Effect of biaxial strain in the (100) plane on the density of ZrGeO4 (I4_1/a), with a target value in view

Question: what biaxial strain in the (100) plane gives ZrGeO4 (I4_1/a) a density of 6.20 g/cm³, within 0.01 g/cm³? The runs below use LDA as implemented in VASP. Runs are available at -1.6, -0.8, 0, +0.8 and +1.6 % and at no other settings.

The first run, at 0 %, gives 6.14 g/cm³.

My current result is too low, and stretching a crystal usually lowers its density. I therefore chose -0.8 % and obtained 6.20 g/cm³. The value is close enough to 6.20 g/cm³, so I end the search after two runs.